**The biaxial strain in the (010) plane at which Na5LiS6 (Amm2) attains a prescribed minimum direct gap**

Calculations with r2SCAN, carried out in VASP 6.6.1, are used to find the biaxial strain in the (010) plane at which Na5LiS6 (Amm2) has a minimum direct gap of 1.96 eV, to within 0.01 eV. Structural relaxation preceded the calculations and was carried out with PBEsol. At settings other than 0, +0.8, +1.6 and +2.4 %, no runs could be done.

The first run, at +2.4 %, gives 1.91 eV.

Since the search began at an end of the range and the result there is too low, only one side of the range is left to examine. The calculation at +1.6 % gives 1.96 eV. The result therefore agrees with the target of 1.96 eV within the tolerance, and no further run is needed.